Calculations with PBE in VASP 6.6.1 are used to find the biaxial strain in the (001) plane at which the in-plane stress of Ni3Pd2PtSi3 (Pm) matches 1.488 GPa, with a tolerance of 0.400 GPa. Runs were possible at -2, -1, +1 and +2 % only, and the discussion below is confined to these settings.

The search begins at -1 %, where the result is -1.935 GPa. At +1 %, the calculation gives 1.664 GPa. This setting was selected because the preceding value was too low and because more stretching needs more tensile stress. This is sufficiently close to the target value of 1.488 GPa, and the search ends here.